At which share of Ge replaced by Si does the lattice parameter a of ZnGeN2 (P2_1/c) reach 5.43 Å, within 0.01 Å? I answer this with PBE calculations in the unnamed code. Runs are available at 0, 25, 50, 75 and 100 % and at no other setting.

I start at 75 % and get 5.41 Å. The result falls short of the target, and a single run gives no direction. I therefore try 50 %, which yields 5.46 Å. The target of 5.43 Å falls between the results of the neighbouring settings 50 % and 75 %, and neither lies within the tolerance. So I end without a match and note 75 % as the closest, with 5.41 Å. Drawing a straight line between the two results, I estimate about 65 %.